### Searching point defects in crystals that contain tantalum for a wanted defect formation energy

Which of 14 point defects in crystals that contain tantalum has a defect formation energy of 6.042 eV, within 0.200 eV? We calculate the defect formation energy with MACE-MPA-0 in MACE, one candidate at a time. The table below gives the maximum shift of a host atom for each candidate, taken from earlier calculations.

| candidate | crystal structure | defect | max. shift of a host atom (Å) |
|---|---|---|---|
| TaNbP2 | Cm | Ta interstitial, cell of 37 atoms | 1.602 |
| Ta2NbN3 | Pmm2 | N vacancy (site 2 of 4), cell of 23 atoms | 0.173 |
| LuScTa2O8 | P2 | Lu-on-Ta antisite (site 1 of 2), cell of 24 atoms | 0.213 |
| TaSiAs | P4/nmm | Si-on-Ta antisite, cell of 24 atoms | 0.056 |
| Ta3NbO10 | Pm | Nb-on-Ta antisite (site 3 of 3), cell of 28 atoms | 0.039 |
| TaAlO4 | P2/c | Ta vacancy, cell of 23 atoms | 0.353 |
| ScTaMo4 | F-43m | Mo vacancy, cell of 23 atoms | 0.070 |
| CaZrTa2O8 | C2 | O vacancy (site 2 of 4), cell of 23 atoms | 0.398 |
| Ba2ZrTaO6 | P4/mmm | O vacancy (next to 2 Zr), cell of 29 atoms | 0.119 |
| Ta2O5 | C2/c | O interstitial, cell of 29 atoms | 0.722 |
| Li2TaNbO6 | R3 | H interstitial, cell of 41 atoms | 0.339 |
| LaScTa2O8 | Cm | O vacancy (site 1 of 8), cell of 23 atoms | 0.727 |
| TaWMo2P4 | Cm | P interstitial, cell of 25 atoms | 0.343 |
| TaC | I4/mmm | N interstitial, −2% biaxial strain in the (001) plane, cell of 33 atoms | 0.308 |

We can use what earlier results tell us about point defects in crystals that contain tantalum. In these, the ones with a larger maximum shift of a host atom mostly also have a higher defect formation energy, and this steers the search.

First up is the O vacancy in CaZrTa2O8. Its defect formation energy is 5.759 eV. The result is below the target. We therefore move to a larger maximum shift of a host atom and try the O interstitial in Ta2O5 (0.722 Å), which gives 5.935 eV. So this crystal is the one we were searching for, and we can stop here.